The minimum direct gap of YCuO2 (P6_3/mmc) was to be brought to 5.25 eV, within 0.01 eV, by choice of the strain along [0001] under uniaxial stress. The runs used DD-RSH-CAM in VASP 6.6.1. Relaxation of the structures had been done with r2SCAN, ahead of the calculations listed here. The set of settings was fixed in advance at -1.6, -0.8, 0, +0.8 and +1.6 %, so runs could be made at these values only.

The run at 0 % came first and gave 5.17 eV. The result fell short of the target, but a single run gave no direction. A second run at -0.8 % gave 5.13 eV. A linear estimate from the last two runs put the target at about +1.60 %. The run was made at +1.6 %, the nearest available, and gave 5.25 eV. That met the target of 5.25 eV within the tolerance, so the search stopped.

A record of all runs, in the order in which they were performed, is given below.

| strain (%) | minimum direct gap (eV) |
|---|---|
| 0 | 5.17 |
| -0.8 | 5.13 |
| 1.6 | 5.25 |